Matching a target volume per atom within a set of crystals that contain hafnium

Among 11 crystals that contain hafnium, the goal is a volume per atom of 11.667 Å³, within 0.300 Å³. Candidates are calculated individually with r2SCAN using VASP. The table below lists the mean atomic mass of each candidate, which is known in advance.

| candidate | structure | mean atomic mass (u) |
|---|---|---|
| Hf2Ti2MoN5 | Imm2 | 62 |
| HfZn3 | I4/mmm | 94 |
| Hf2Nb2PC2N | I4/mmm | 76 |
| Zr3HfNbN5 | Imm2 | 62 |
| HfRhSi | P-62m | 103 |
| ZrHfTi4N6 | Cm | 45 |
| Hf3As4 | C2/m | 119 |
| HfW2 | cubic Laves | 182 |
| HfTaNb2N4 | P3m1 | 75 |
| HfTaNbN3 | Amm2 | 82 |
| ScHf3N4 | Pm-3m | 80 |

For crystals that contain hafnium, earlier results show that those with a higher mean atomic mass mostly have a larger volume per atom. That helps decide which candidate to try next. First up is Hf3As4, and its volume per atom is 22.169 Å³. Since the result is too high, I moved to a crystal with a lower mean atomic mass, namely ZrHfTi4N6 (45 u), which gives 10.387 Å³. The value is below the target. A crystal with a higher mean atomic mass is needed, so I took Zr3HfNbN5 (mean atomic mass of 62 u), and it gives 11.686 Å³. This crystal matches the target within tolerance, which ends the search.